This search looked for a crystal among 13 crystals that contain zirconium whose band gap was 4.098 eV to within 0.100 eV. Each candidate was calculated separately with vdW-DF-cx in SIESTA 5.4.2. The geometries had been relaxed with a different method, PBE, prior to these calculations. For each candidate, the mean atomic mass was known beforehand:

```
candidate,mean atomic mass (u)
ZrSnPb2O6 (Pmm2),72
ZrSi2N4 (Cc),29
ZrSi4GeN8 (P1),28
Zr3Hf5Si8 (C2),87
Lu2ZrS2N2 (P-6m2),76
Zr3HfO8 (Pmm2),48
ZrHfIr6B (P4mm),159
Zr3Ta3Sn4 (Amm2),129
Zr3Ta3Pb4 (Amm2),165
Ba2SrZr3O9 (Amm2),52
Zr2HfCN2 (Immm),67
Zr2HfO6 (P-3m1),51
ZrHf3O8 (P2/m),63
```

For crystals that contain zirconium, earlier results indicated that band gap mostly fell as mean atomic mass rose, with a higher mean atomic mass giving a smaller band gap. Candidates were chosen accordingly. The first calculation, for ZrHf3O8, gave 3.578 eV. To bring the value up toward the target, Zr3HfO8 was taken next for its lower mean atomic mass of 48 u. The result was 4.032 eV. Its result lay close enough to the target of 4.098 eV, so this was the crystal that was looked for.